It is to be determined which of 10 crystals that contain magnesium reaches a formation energy of -0.5915 eV/atom, with a tolerance of 0.0800 eV/atom. The calculations are run one candidate at a time in SIESTA 5.4.2, with LDA.

From earlier calculations, the following values of mean nearest-neighbour distance are available for the candidates:

```
candidate   structure  mean nearest-neighbour distance (Å)
Mg2ZnCdO4        R-3m                               2.1281
Mg4AsBr4Cl        P-6                               2.5615
Mg2SiGeAs4        I-4                               2.4281
MgCdSn2O6          R3                               2.0624
MgZnTe2         P-4m2                               2.6782
Mg4SiSnO8       F-43m                               1.8683
Mg2ZnCdSO3         Pm                               2.0232
MgCdTe2        Pmc2_1                               2.7715
Mg2BrCl3         P3m1                               2.5189
Cs2Mg5Sn3      I4/mmm                               3.0943
```

Previous calculations on crystals that contain magnesium mostly show a higher formation energy for those with a larger mean nearest-neighbour distance. The search was guided accordingly.

A first calculation for Cs2Mg5Sn3 yields -0.3191 eV/atom. The value lies above the target, and a candidate with a smaller mean nearest-neighbour distance is taken: MgZnTe2 (2.6782 Å), which gives -0.5122 eV/atom. Since the result lies within the tolerance of the target, the search among the crystals is ended here, after two runs.